This search looked for a crystal among 8 single layers that contain sulfur with an electron affinity of 5.211 eV, within 0.090 eV. The electron affinity was computed one candidate at a time, with LDA in the unnamed plane-wave code. The following table gives the band gap of the candidates, which had been calculated earlier.

```
candidate  band gap (eV)
GePbS2              1.29
HfS2                0.99
SnSeS               0.76
WS2                 1.99
FePS4               0.31
PbS                 1.50
SnS2                1.46
Sn2Se3S             0.66
```

Earlier results for single layers that contain sulfur showed that those with a larger band gap mostly had a smaller electron affinity, and this was used to guide the choice of candidates.

1. The search began with GePbS2. Its electron affinity came out as 3.183 eV.
2. To bring the value up, a candidate with a smaller band gap was needed. The choice was FePS4, at 0.31 eV, and its result was 5.164 eV.

This identified the crystal that had been sought, so no more candidates were checked.